This section asks which strain along [100] under uniaxial stress gives SnSiO4 (Cmmm) a minimum direct gap of 1.930 eV, within 0.010 eV. Each run is a PBEsol calculation in VASP 6.6.1. Runs can be carried out at -1.6, -0.8, 0, +0.8 and +1.6 % but not in between or beyond these settings.

The first run, at 0 %, gives 2.071 eV.

This is too high, and a single run does not show which way to go, so a second run follows at +1.6 %. It gives 1.932 eV.

The result falls within the tolerance, which completes the search in two runs.